The task was to find which of 11 crystals that contain germanium had an effective hole mass of 1.61 mₑ, within 0.10 mₑ. The effective hole mass was calculated with PBEsol in VASP for one candidate at a time.

Before the search began, we collected the minimum direct gap of each candidate from earlier calculations, as shown in the table.

```
candidate	structure	minimum direct gap (eV)
SiGe5Sn3C9	P31m	1.810
LuGe3H3O6	R3m	2.136
Si7Ge5	Pmm2	0.386
Si9Ge	Cm	0.816
Si4Ge	R3m	1.221
In2Ag2GeS6	Cc	0.757
Ba2SiGeF12	C2/m	6.035
HfSi2GeO8	P-1	2.716
Si2GeSnO8	Pm	2.280
ZrGe2SnO6	Amm2	1.593
TiGe2SnO8	Cmmm	1.906
```

Previous results for crystals that contain germanium pointed to a larger effective hole mass in those with a larger minimum direct gap, and this served as the guide for the search.

First, Si9Ge was calculated, giving an effective hole mass of 0.21 mₑ. The value fell short of the target, so the search turned to a crystal with a larger minimum direct gap, HfSi2GeO8 at 2.716 eV. The result was 1.55 mₑ. This was the crystal we had been looking for, and the search ended there.